The task: find the pressure that gives SnAs (rock salt) a change in volume per atom of -4.72 %, within 0.20 %. We use PBEsol in VASP. Only the settings 1, 2, 3 and 4 GPa are available for a run, and the search stays within them.

At 1 GPa, the first calculation yields -1.32 %. The search starts at the end of the available range, but the value there is too high. As a result, every remaining candidate lies on one side, and 3 GPa comes next. It yields -3.68 %.

The last two runs, joined by a straight line, point to about 3.9 GPa. At 4 GPa, the nearest available setting, we find -4.75 %. The result falls within the tolerance, which completes the search.